# A screen of films that contain palladium by maximum atomic spin moment

Among 9 films that contain palladium, the question is which has a maximum atomic spin moment of 2.08 μB, within 0.05 μB. To answer it, candidates are calculated in turn with PBE in SIESTA. The crystal structures were relaxed beforehand with PBEsol, a different method from the one used for the values here. For each candidate, the density of states near the Fermi level is already known from previous calculations:

| candidate | crystal structure | film | DOS within 0.2 eV of the Fermi level (states/eV per atom) |
|---|---|---|---|
| Co2Pd(0001) | – | 12 Å, Pd at the surface | 0.87 |
| CoPd(10-10) | R-3m | 4.6 Å | 1.26 |
| Co2NiPd(110) | Pmmm | 4.2 Å | 1.21 |
| InNi6Pd(110) | – | 8 Å, In at the surface | 1.51 |
| NiCuPd2(110) | – | 8 Å, Cu at the surface | 1.38 |
| NiAuPd2(110) | – | 8 Å, Au at the surface | 1.35 |
| FeNi2Pd2Pt(100) | C2 | 6.5 Å | 1.14 |
| CoNi2Pd2(110) | I4mm | 7.4 Å | 1.44 |
| Ni3PdPt2(100) | – | 8 Å, Pt at the surface | 1.46 |

To choose among the candidates, we use what earlier results for films that contain palladium show: a higher density of states near the Fermi level mostly comes with a smaller maximum atomic spin moment.

We begin with NiAuPd2(110). Its maximum atomic spin moment comes out as 0.84 μB. The value is too low. A lower density of states near the Fermi level should help, so FeNi2Pd2Pt(100) (1.14 states/eV per atom) is next. Its result is 3.17 μB. A straight line through the last two results puts the target at a density of states near the Fermi level of about 1.24 states/eV per atom. Of the candidates left, CoPd(10-10) comes nearest (1.26 states/eV per atom), and it gives 2.07 μB. This crystal is the one that was looked for, so the search ends here.